Our question concerns MgSiN2 (R3m): which biaxial strain in the (0001) plane yields an effective electron mass of 0.233 mₑ within 0.008 mₑ? We proceed by running PBE calculations in VASP. Since calculations could be done at -3, -1.5, 0, +1.5 and +3 % only, the question must be answered among these values.

A first calculation at 0 % yields 0.261 mₑ. The result lies above the target, and the direction is not yet known, so we add a run at +1.5 %. It gives 0.250 mₑ. From a straight line through the two latest points, the target should lie at roughly +3.8 %. A run at +3 %, the nearest setting to this, yields 0.231 mₑ. The result is therefore acceptable and no further runs are needed.